Here the task is to find which biaxial strain in the (0001) plane gives InAgAsCl (P3m1) a density of 4.947 g/cm³, within 0.010 g/cm³, and PBEsol calculations in the unnamed code do the work. What we have to work with is a fixed set of settings, namely -2, -1, 0, +1 and +2 %.

We start at 0 %, which gives 5.059 g/cm³. What we have so far is too high. Physics helps here: stretching a crystal usually lowers its density. Following that, the next setting is +1 %, and it gives 5.003 g/cm³.

A straight line through the last two runs reaches the target at about +2.0 %. The nearest setting we can use is +2 %, and it gives 4.949 g/cm³. That is within the tolerance of the target, so the search stops here.

Below, the runs we just went through are gathered into a single table, kept in the order they were done.

| strain (%) | density (g/cm³) |
|---|---|
| 0 | 5.059 |
| 1 | 5.003 |
| 2 | 4.949 |